At which biaxial strain in the (110) plane does the in-plane stress of La2AlFeO6 (I4/m) reach 4.27 GPa, within 0.90 GPa? We answer this with MACE-MPA-0 calculations in MACE 0.3.16. We can run the calculations only at -3, -1.5, +1.5 and +3 %.

At -1.5 %, the first calculation yields -4.38 GPa.

The current value is too low. Physics tells us that more stretching needs more tensile stress. On that basis we pick +3 % next and get 8.08 GPa.

A straight line through the last two points meets the target at roughly +1.6 %. At +1.5 %, the nearest setting, we get 4.11 GPa.

This lies within the tolerance, so the search stops here after three runs.